Which of 9 crystals of space group Im-3m has a density of 11.3 g/cm³, within 0.2 g/cm³? The density is calculated with PBEsol in GPAW, one candidate at a time.

The mean atomic mass of each candidate is already known and is listed below.

```
candidate	mean atomic mass (u)
Li4TiNb3	44
In4Pt	131
ZrGa3Ir4	134
Co7Ru	64
CrGa4	66
TeSe3	91
LiZn3Ag4	79
Hf4Co7Ge6	92
ZrV3Rh12	92
```

For crystals of space group Im-3m, earlier results indicate that the density is mostly higher where the mean atomic mass is higher. This serves as a guide.

1. The search starts with Li4TiNb3, which gives 4.9 g/cm³.
2. A value below the target calls for a higher mean atomic mass. The choice is Hf4Co7Ge6, whose mean atomic mass is 92 u, and its result is 11.1 g/cm³.

This is the crystal sought. The search ends after two runs.